This page tracks a search among 13 nitrogen-doped crystals. The goal is a maximum gap near the Fermi level of 2.26 eV, give or take 0.08 eV. Candidates are calculated one by one with r2SCAN in the unnamed code. The change in volume per atom of every candidate is already known from earlier calculations. Here they are.

| candidate | crystal structure | defect | change in volume (%) |
|---|---|---|---|
| Zn4SiSnO8 | F-43m | N-doped, cell of 56 atoms | 0.06 |
| ZrHf3O8 | P2/m | N-doped, cell of 24 atoms | 0.89 |
| MgSc2GeO6 | P2_1/c | N-doped, cell of 40 atoms | 0.83 |
| Na2SO4 | Fddd | N-doped, cell of 28 atoms | 1.19 |
| InGaZnO4 | R3m | N-doped, cell of 28 atoms | 0.57 |
| Ca4P2O | I4/mmm | N-doped, cell of 35 atoms | 0.68 |
| CdGeP2 | I-42d | N-doped, cell of 32 atoms | −3.17 |
| Ba2LaRuO6 | R-3 | N-doped, cell of 30 atoms | 0.49 |
| LiNbO2 | P6_3/mmc | N-doped, cell of 32 atoms | 0.75 |
| Sc2O3 | C2/m | N-doped, cell of 30 atoms | 0.65 |
| CoSO4 | Cmcm | N-doped, cell of 36 atoms | −0.50 |
| ZnCr2O4 | I4_1/amd | N-doped, cell of 28 atoms | −0.26 |
| ZnO | wurtzite | N-doped, cell of 36 atoms | −0.03 |

In earlier results for nitrogen-doped crystals, candidates whose change in volume per atom is larger mostly have a maximum gap near the Fermi level that is larger. We rely on this when choosing.

Candidate 1 is N-doped Zn4SiSnO8. It gives 1.37 eV. The result is below the target. The next candidate should have a larger change in volume per atom. We take N-doped Na2SO4, whose change in volume per atom is 1.19 %, and get 3.52 eV. A linear estimate from the last two points suggests a change in volume per atom near 0.53 %. The closest remaining crystal is N-doped InGaZnO4, at 0.57 %. The result is 1.40 eV. The last two results suggest, by a straight line, a change in volume per atom of about 0.82 %. Among those left, N-doped MgSc2GeO6 is nearest with 0.83 %. It yields 2.71 eV. Too high. We move to a smaller change in volume per atom and try N-doped Sc2O3 (0.65 %). The result is 2.31 eV. The result is close enough to the target. So this crystal is the one we wanted.